Screening of crystals of space group Cm for a given band gap

Among 16 crystals of space group Cm, we searched for one with a band gap of 2.30 eV to within 0.09 eV. Each candidate was calculated in turn with PBE+D3(BJ) as implemented in CP2K. The table below lists the volume per atom of each candidate, taken from earlier calculations.

| candidate | volume per atom (Å³) |
|---|---|
| AlBN2 | 8.1 |
| Ga3AlN4 | 11.4 |
| Cd6TeSe2S3 | 28.2 |
| Ga3In2As3P2 | 24.1 |
| MgZn2CdSe4 | 25.2 |
| Si2Sn | 24.6 |
| MgZn2CdS4 | 21.8 |
| Ge2SeS3 | 26.0 |
| AlInTlAs3 | 27.2 |
| Bi3Sb5 | 32.3 |
| Al3In5As4P4 | 24.9 |
| Al2Ga3InN6 | 11.9 |
| Ga2AsP | 21.6 |
| As2P5Cl3 | 21.8 |
| Al5SbAs3P | 23.5 |
| Ge2Sn | 27.2 |

For crystals of space group Cm, earlier results indicate that the band gap is mostly smaller where the volume per atom is larger. The choice of candidates follows this trend. We started with AlBN2, which gave 4.35 eV. The value was too high. The next candidate, Ga2AsP, has a larger volume per atom of 21.6 Å³, and it gave 0.99 eV. Since the value was below the target, we chose a crystal with a smaller volume per atom. The choice was Al2Ga3InN6, at 11.9 Å³, which gave 1.83 eV. To raise the result, the next candidate needed a smaller volume per atom. Ga3AlN4, with 11.4 Å³, gave 2.29 eV. It is therefore the crystal that was looked for. The search required four runs.